Screening crystals that contain oxygen for a target maximum zone-centre phonon frequency without LO shift

Among 10 crystals that contain oxygen, we want one with a maximum zone-centre phonon frequency without LO shift of 681.85 cm⁻¹, accepting a deviation of up to 30.00 cm⁻¹. The candidates are run one by one with PBEsol in the unnamed code. Previous calculations supply the mean nearest-neighbour distance of each candidate. They are summarised in the following table.

```
candidate  structure  mean nearest-neighbour distance (Å)
Si3CO8           R3m                               1.4999
Ta2O5           Pmmn                               1.9138
SnO2          C222_1                               1.9356
SrTi2SnO6     P4/mmm                               2.1066
MgH2SeO5        C2/c                               1.4780
HfSiO4      I4_1/amd                               1.7107
Na2HfZnO4       C2/m                               2.1713
TiSnO4          Cmmm                               1.9784
Na4TiP2O9       Cmme                               1.7770
ZrHfCO        P4/mmm                               2.2792
```

Earlier results for crystals that contain oxygen show that those with a larger mean nearest-neighbour distance mostly have a lower maximum zone-centre phonon frequency without LO shift. We use this to guide the choice of candidates.

We started with SnO2, which gives 911.27 cm⁻¹. The target lies lower, so we went to a crystal with a larger mean nearest-neighbour distance: TiSnO4, at 1.9784 Å, which gives 761.06 cm⁻¹. The result is above the target, which points to a crystal with a larger mean nearest-neighbour distance. Next is SrTi2SnO6 (2.1066 Å), giving 729.67 cm⁻¹. Since the value is too high, we picked Na2HfZnO4, which has a larger mean nearest-neighbour distance of 2.1713 Å. The result is 602.82 cm⁻¹. The search has ended without a match. Taken together, the results so far and the rule that guided the search place the wanted crystal at mean nearest-neighbour distance between 2.1066 Å and 2.1713 Å, but none of the untried candidates falls in that range. The nearest result came from SrTi2SnO6, at 729.67 cm⁻¹.